For Zn2TeS (P-4m2), we look for the biaxial strain in the (001) plane that brings the mean nearest-neighbour distance to 2.4221 Å, within 0.0020 Å. The runs are done with PBEsol in Quantum ESPRESSO. Runs can only be done at -1.5, 0, +1.5 and +3 %. Nothing in between is available.

A first run at +1.5 % gives a value of 2.4384 Å.

We know that stretching a crystal usually moves its atoms apart. With the value so far too high, the next setting to try is 0 %. It gives 2.4265 Å.

The last step went the right way but not far enough, so the next run is at -1.5 %. It gives 2.4148 Å.

The search ends without a setting inside the tolerance. 2.4221 Å falls between the results for -1.5 % and 0 %. Closest: 0 %, with 2.4265 Å. Interpolating linearly between the two gives roughly -0.6 %.